### Selection among crystals of space group P4/mmm of a crystal with a prescribed volume per atom

The following question is considered: which of 11 crystals of space group P4/mmm has a volume per atom of 12.22 Å³, within 0.60 Å³? The volume per atom is obtained with r2SCAN in VASP, one candidate after another.

The mean atomic mass of each candidate is already known and is listed in the table below.

| candidate | mean atomic mass (u) |
|---|---|
| HfNbPC | 79 |
| ZnAl2GeO6 | 29 |
| Al2CuRh | 55 |
| BaNbPO2 | 59 |
| CaHfAl2O6 | 37 |
| HfGeSO2 | 63 |
| MnGa | 62 |
| Mg2ZnCdS4 | 44 |
| SrCaRu2O6 | 43 |
| La6SnPb | 145 |
| ZnSnTeSe | 98 |

In earlier results for crystals of space group P4/mmm, the volume per atom mostly rises with the mean atomic mass, a higher mean atomic mass going with a larger volume per atom. This trend guides the selection.

The search begins with HfGeSO2, and its volume per atom is found to be 16.61 Å³. To lower the result, a crystal with a lower mean atomic mass is required, and SrCaRu2O6, with 43 u, is selected. It gives 12.04 Å³. This crystal meets the target of 12.22 Å³ within the tolerance and is thus the one that was sought. The search required two runs.